We look for the biaxial strain in the (001) plane that brings the strain normal to the plane of HfSi2GeSn2N8 (Pm) to -0.65 % (tolerance 0.10 %), calculating with PET-OMAD-S in UPET 0.3.1. Runs are only possible at the settings -1.6, -0.8, +0.8 and +1.6 %.

At -0.8 %, the calculation gives 0.56 %. The value so far is too high. Since a crystal that is stretched in a plane usually gets thinner across it, the next setting is +1.6 %, which gives -1.23 %. The last two runs, joined by a straight line, point to about +0.82 %. The closest setting we can use is +0.8 %, giving -0.62 %. That is close enough to the target of -0.65 %, and no further runs are needed.